The task is to find which of 12 crystals of space group Imm2 that contain selenium has a Debye temperature of 329.6 K, to within 7.0 K. Calculations with PET-MAD-S 1.6 in UPET 0.3.1 give the Debye temperature of one candidate at a time. The following table gives the known mean atomic mass of all candidates.

| candidate | mean atomic mass (u) |
|---|---|
| Mg3Te2Se | 67.85 |
| Cd3Te2Se | 111.90 |
| Zn3Te2Se | 88.39 |
| Zn2Hg3Te4Se | 132.19 |
| Cd2HgSeS2 | 94.75 |
| Hg3Te2Se | 155.99 |
| Sc8Te3Se5 | 71.08 |
| Zn3Hg2SeS4 | 80.45 |
| Zn5Te2Se3 | 81.90 |
| Zn2BeSeS2 | 47.14 |
| Cu2SiSeS2 | 49.71 |
| Mg3Se2S | 43.82 |

The search draws on a trend among crystals of space group Imm2 that contain selenium: in earlier results, those with a higher mean atomic mass mostly show a lower Debye temperature.

First in line is Zn2BeSeS2, with a calculated Debye temperature of 394.6 K. Too high, so we pick a crystal with a higher mean atomic mass. The choice is Sc8Te3Se5, at 71.08 u, which gives 324.7 K. This meets the target of 329.6 K, so this crystal is the one sought.